Finding the biaxial strain in the (11-20) plane that gives SiGe4Sn3 (P3m1) a chosen maximum zone-centre phonon frequency without LO shift

The question here is at which biaxial strain in the (11-20) plane the maximum zone-centre phonon frequency without LO shift of SiGe4Sn3 (P3m1) reaches 299 cm⁻¹, within 1 cm⁻¹. We answer it with GFN1-xTB calculations in tblite. Keep in mind that runs are possible only at -1.5, -1, -0.5 and 0 %, and at no other setting.

The first run is at 0 %, and it gives 286 cm⁻¹. Starting at the edge of the available settings gave a value below what we want. Nothing lies past that edge, so the search can only continue inward, with −1 %. That run gives 295 cm⁻¹. From the last two runs, a linear estimate says about −1.44 %. We go to −1.5 %, as close as we can get, and the result is 299 cm⁻¹. Close enough, so no further runs are needed.